We look for the strain along [001] under uniaxial stress that gives HfWO4 (Cmmm) a density of 9.924 g/cm³, to within 0.004 g/cm³, using r2SCAN in VASP. We can run the calculations only at -3, -2, -1 and 0 %.

First run at 0 %: 9.900 g/cm³.

The current value is too low. Because stretching a crystal usually lowers its density, the search continues with -1 % and gets 9.924 g/cm³. The result falls within the tolerance, and the search ends.